Finding the share of Ni replaced by Pd that gives CoNi3Si2Ge2 (Pm) the wanted bulk modulus

At what share of Ni replaced by Pd does the bulk modulus of CoNi3Si2Ge2 (Pm) come to 135.7 GPa (within 0.5 GPa)? To find out, we ran SevenNet-0 calculations in SevenNet 0.13.0. Only a fixed set of settings is available for runs, namely 0, 33.3, 66.7 and 100 %.

Starting at 100 %, we get 127.0 GPa. With the first run at one end of the range and its value too low, the remaining choices all lie on one side. Running 33.3 % gives 137.2 GPa. Since the target falls between 33.3 % and 100 %, the next run is at 66.7 %, in between. The result is 134.5 GPa. No setting hits the target here. 33.3 % and 66.7 % sit next to each other and their results bracket 135.7 GPa, yet both miss the tolerance. The nearest one is 66.7 %, at 134.5 GPa, and interpolating linearly between them puts the target at roughly 52 %.